Which of the 8 crystals that contain aluminium has a formation energy within 0.03 eV/atom of 0.15 eV/atom? I calculated the candidates in turn with optB86b-vdW, using VASP.

Listed here is the mean nearest-neighbour distance of each candidate, as obtained in earlier calculations.

```
candidate  structure  mean nearest-neighbour distance (Å)
TiAlWC         P-3m1                                 2.28
AlGaSbAs         R3m                                 2.53
TaAl3         I4/mmm                                 2.75
Al7Pb         P4/mmm                                 2.88
Sc4Al3Ru       Im-3m                                 2.87
TiAlCN          P3m1                                 2.00
AlRu2Si       P4/mmm                                 2.54
Al2Ge3          Fmmm                                 2.85
```

The choice of the next candidate is guided by earlier results for crystals that contain aluminium, in which a larger mean nearest-neighbour distance mostly coincided with a higher formation energy.

Starting with TaAl3, the result is -0.23 eV/atom. Too low, so Al7Pb was next, as its mean nearest-neighbour distance of 2.88 Å is larger. The result was 0.15 eV/atom. That matches the target of 0.15 eV/atom, so this crystal is the one looked for.